The aim is to find which of 11 crystals of space group Pmmn that contain oxygen has a band gap of 3.04 eV, within 0.10 eV. The band gap is calculated for one candidate at a time, with LAK in VASP. Before these calculations, all structures were relaxed with r2SCAN.

For all candidates, the mean atomic mass is known in advance. It is listed in the following table.

```
candidate  mean atomic mass (u)
Nb2O5                      38.0
NaV2O5                     25.6
Ta2O5                      63.1
LiV2O5                     23.6
ZrHfO4                     55.6
CaCu2O3                    35.9
RbV2O5                     33.4
HfGeO4                     52.5
SiGeSn2O8                  38.8
LiMnO2                     23.5
HfTiO4                     48.4
```

Earlier results for crystals of space group Pmmn that contain oxygen show that those with a higher mean atomic mass mostly have a larger band gap. This guides the choice of candidates.

The first calculation is for LiV2O5. It yields a band gap of 0.42 eV.

A result that is too low calls for a higher mean atomic mass. The candidate HfTiO4 has 48.4 u. It yields 2.86 eV.

Line through the last two results: mean atomic mass ≈ 50.2 u. Nearest candidate left is HfGeO4 at 52.5 u. It gives 2.07 eV.

The result for HfGeO4 runs against the expected trend. Thus the mean atomic mass is not the only factor. Since the result is too low, Ta2O5 is chosen next for its higher mean atomic mass of 63.1 u. It yields 2.99 eV.

This crystal is therefore the one that was sought.